The aim is to find, among 12 crystals of four elements, one with a Young's modulus of 276 GPa (tolerance 6 GPa). Each candidate is calculated in turn with PET-MAD-S 1.6+D3(BJ) in UPET. The volume per atom of each candidate is known from earlier calculations:

| candidate | structure | volume per atom (Å³) |
|---|---|---|
| YGaIn2N4 | Cm | 15.00 |
| Al2BP2N | P3m1 | 13.89 |
| Cd6Te4SeS | C222 | 31.76 |
| Ba6BiAsN2 | Fm-3m | 31.77 |
| Y4AlGa3N8 | Pm | 14.70 |
| Al3GaInAs5 | Pm | 23.56 |
| YScInN3 | Imm2 | 12.75 |
| Al4Te2SeS | P31m | 27.26 |
| In2Ag2TeSe3 | C2 | 28.82 |
| Rb4TiPtBr12 | P-3m1 | 31.29 |
| In3SbAsP | Cm | 28.99 |
| Ti3Pt3SiGe2 | C222_1 | 17.03 |

The choice is guided by earlier results for crystals of four elements, where a larger volume per atom mostly came with a lower Young's modulus.

1. First candidate: Cd6Te4SeS, with a Young's modulus of 36 GPa.
2. Too low, so next a crystal with a smaller volume per atom: YScInN3 (12.75 Å³), which gives 278 GPa.

That is close enough to 276 GPa to be within the tolerance, so this crystal is the one sought.